We ask which of 11 crystals that contain nickel has a basal-plane product of resistivity and mean free path of 9.643 ×10⁻¹⁶ Ω m², within 0.200 ×10⁻¹⁶ Ω m². We compute the basal-plane product of resistivity and mean free path for one candidate at a time with PBEsol in VASP. The table gives the volume per atom of the candidates, taken from earlier calculations.

| candidate | volume per atom (Å³) |
|---|---|
| Ni2Ru2SiGe (P4mm) | 12.430 |
| CaNi2P2 (I4/mmm) | 13.831 |
| TlNi2Se2 (I4/mmm) | 19.077 |
| In4NiAg (P4/mmm) | 21.153 |
| TiNi2Cu (R3m) | 11.883 |
| FeNi (P4/mmm) | 10.753 |
| CoNiSi2 (P4/mmm) | 10.657 |
| In2Ni2Au (P3m1) | 16.590 |
| CoNi2Cu (P-6m2) | 10.623 |
| Al3Ni2Pt (P4/mmm) | 12.609 |
| Fe2NiPt (I4/mmm) | 12.123 |

Among crystals that contain nickel, those with a larger volume per atom mostly have a larger basal-plane product of resistivity and mean free path, according to earlier results. The search uses this trend. Our first candidate, FeNi, yields 6.514 ×10⁻¹⁶ Ω m². The value lies below the target, so we move to a larger volume per atom. In2Ni2Au has 16.590 Å³ and gives 8.467 ×10⁻¹⁶ Ω m². A straight line through the last two results puts the target at a volume per atom of about 20.105 Å³. Among the remaining candidates, TlNi2Se2 comes nearest, at 19.077 Å³. It gives 9.692 ×10⁻¹⁶ Ω m². This lies within the tolerance, so this crystal is the one looked for.